In this exercise we ask at which share of In replaced by Ga the mean nearest-neighbour distance of InS (single layer) reaches 2.374 Å, within 0.006 Å. We answer the question with PET-MAD-S 1.6+D3(BJ) calculations in UPET 0.3.1. The set of possible settings is fixed: runs can be made at 0, 33.3, 50, 83.3 and 100 %, but not at any other value.

We begin with a run at 100 %, which gives 2.329 Å. Run one took an extreme setting and fell short. Settings on one side are all that is left. Trying 83.3 % gives 2.346 Å. A linear estimate from the last two runs puts the target at roughly 56 %. The nearest setting available is 50 %, which gives 2.375 Å. That is close enough to the target of 2.374 Å, and the search stops after three runs.